## Sifting through crystals that contain aluminium in pursuit of a given minimum direct gap

Which of 10 crystals that contain aluminium has a minimum direct gap of 2.682 eV, to within 0.100 eV? To find out, the minimum direct gap is calculated for one candidate at a time with PBE in VASP 6.6.1.

For each candidate, the volume per atom has already been calculated. Those values are as follows.

| candidate | structure | volume per atom (Å³) |
|---|---|---|
| AlB4N5 | R3m | 6.85 |
| ZnAl2Se4 | spinel | 21.84 |
| GaAlN2 | Pm | 11.19 |
| SrZrAl2O6 | I-42m | 10.44 |
| Al2Ga2InP5 | Cm | 21.86 |
| Al5GaP6 | P31m | 20.86 |
| Al2SiO5 | C2/c | 8.69 |
| InAlN2 | P-4m2 | 13.11 |
| AlCl3 | P321 | 22.15 |
| Al3BN4 | Cmc2_1 | 9.34 |

For crystals that contain aluminium, past results indicate that the volume per atom and the minimum direct gap tend to move in opposite directions. A larger volume per atom therefore points to a smaller minimum direct gap, which informs the next choice.

We start with InAlN2, which gives 1.028 eV.

That is too low, so the next candidate should have a smaller volume per atom: Al2SiO5, with 8.69 Å³. It gives 5.561 eV.

A straight line through the last two results puts the target at a volume per atom of about 11.50 Å³. The nearest of the remaining candidates is GaAlN2, at 11.19 Å³, and it gives 2.736 eV.

That settles it: this is the crystal that meets the target of 2.682 eV.